Which of 8 crystals of three elements has a phonon-limited resistivity at 300 K of 27.6 μΩ cm, within 0.8 μΩ cm? The phonon-limited resistivity at 300 K is calculated with PBEsol in the unnamed plane-wave code, one candidate at a time.

The following table lists the Fermi velocity of each candidate, taken from earlier calculations.

```
candidate         mean Fermi velocity (×10⁵ m/s)
Sc2GeS (R-3m)                              4.258
TaCo2Ru (P4/mmm)                           3.288
NbWC2 (Imm2)                               3.410
PtWMo2 (P4/mmm)                            6.057
Ti2CuMo (P4/mmm)                           3.233
AlCu2Pt (P-3m1)                            6.053
VWC2 (Pmm2)                                2.991
CuPdSn2 (P-3m1)                           10.109
```

Since earlier results for crystals of three elements show that those with a higher Fermi velocity mostly have a lower phonon-limited resistivity at 300 K, the Fermi velocity of each candidate offered a guide to where its phonon-limited resistivity at 300 K would lie.

CuPdSn2 is calculated first. Its phonon-limited resistivity at 300 K is 8.5 μΩ cm. The result is too low. Turning to a lower Fermi velocity, the next candidate is AlCu2Pt (6.053 ×10⁵ m/s), which gives 6.3 μΩ cm. With AlCu2Pt, the result moved in the wrong direction, so the Fermi velocity does not fully determine the outcome. The search continues from here. With the value too low, a candidate with a lower Fermi velocity follows. VWC2, whose Fermi velocity is 2.991 ×10⁵ m/s, gives 28.2 μΩ cm. The search ends here, as this crystal is the one that was looked for.